At which biaxial strain in the (100) plane does the band gap of Cd8Te6SeS (Pmm2) reach 0.414 eV, within 0.009 eV? Calculations with PBE in VASP 6.6.1 are used to find out. Results can be obtained at -1, -0.5, 0, +0.5 and +1 %, but not at intermediate settings.

At 0 %, the starting point, the result is 0.457 eV. The value is above the target, but the direction of change is not yet known. At -0.5 %, a second run gives 0.499 eV.

A straight line through the last two runs reaches the target at about +0.51 %. The nearest available setting is +0.5 %, which gives 0.414 eV. This meets the tolerance. The search is complete.